The search covers 11 crystals that contain gallium. The goal is a net spin moment per atom of 3.0 μB within 0.1 μB, calculated for each candidate in turn with PBE+U in VASP 6.6.1.

We start from known values. The next table gives the volume per atom of each candidate from earlier work.

```
candidate             volume per atom (Å³)
Sr3MnGaO6 (C2/c)                     13.95
Gd6Ga4Pt13 (Im-3m)                   19.31
NaMnGaF6 (P-31c)                     12.82
Eu2MgGa2 (P4/mbm)                    28.02
Eu3Ga2Co6 (Im-3m)                    17.04
Gd4Ga6Ir7 (Im-3m)                    17.91
Ca2VGaO6 (Fm-3m)                     11.28
AlGaCo2O5 (P6_3/mmc)                 11.02
EuGa10Os2 (Cmcm)                     17.34
Cr2Ga2GeO8 (C2/m)                    11.69
CsMnGaO4 (Imm2)                      19.29
```

Past results for crystals that contain gallium guide the search. In these crystals a larger volume per atom mostly means a larger net spin moment per atom.

For Gd4Ga6Ir7, the first candidate, you obtain 1.7 μB.

To raise the value, you take Eu2MgGa2, with a larger volume per atom (28.02 Å³), and obtain 3.1 μB.

The value is close enough to 3.0 μB, so this crystal is the answer.